We search 11 bismuth-doped crystals for a substitution energy of 8.32 eV, within 0.30 eV, and calculate the substitution energy for one candidate at a time with PBE in VASP.

The table below lists the change in volume per atom for each candidate, taken from earlier calculations.

| candidate | crystal structure | defect | change in volume (%) |
|---|---|---|---|
| Ca3TeC | Pm-3m | Bi-doped, cell of 35 atoms | -0.3 |
| SiGeSnN4 | Pm | Bi-doped, cell of 28 atoms | 3.1 |
| SrTiO3 | P4mm | Bi-doped, cell of 30 atoms | 6.6 |
| Cu2Sb | P4/nmm | Bi-doped, cell of 24 atoms | 1.2 |
| Si3N4 | Fd-3m | Bi-doped, cell of 28 atoms | 7.5 |
| Si5GeC4 | Cm | Bi-doped, cell of 30 atoms | 4.5 |
| ZrHfCN | P4/mmm | Bi-doped, cell of 32 atoms | 2.6 |
| Cd6SeS5 | P3m1 | Bi-doped, cell of 36 atoms | 2.3 |
| TiSnS4 | Imma | Bi-doped, cell of 36 atoms | 2.0 |
| CaPd2Ge2 | I4/mmm | Bi-doped, −1.5% biaxial strain in the (001) plane, cell of 25 atoms | 2.4 |
| Ir3RuO8 | Cmmm | Bi-doped, cell of 24 atoms | 5.0 |

Earlier results for bismuth-doped crystals show that those with a larger change in volume per atom mostly have a higher substitution energy. I use this to guide the choice.

We begin the search with Bi-doped CaPd2Ge2. Its substitution energy comes out as 0.90 eV.

This is below the target, so we pick a crystal with a larger change in volume per atom next: Bi-doped Si3N4, with a change in volume per atom of 7.5 %. It gives 9.55 eV.

From a linear estimate based on the last two results, we expect the target near a change in volume per atom of 6.8 %. The nearest remaining candidate is Bi-doped SrTiO3, at 6.6 %, which yields 8.36 eV.

This matches 8.32 eV within the tolerance, so the search ends here after three runs.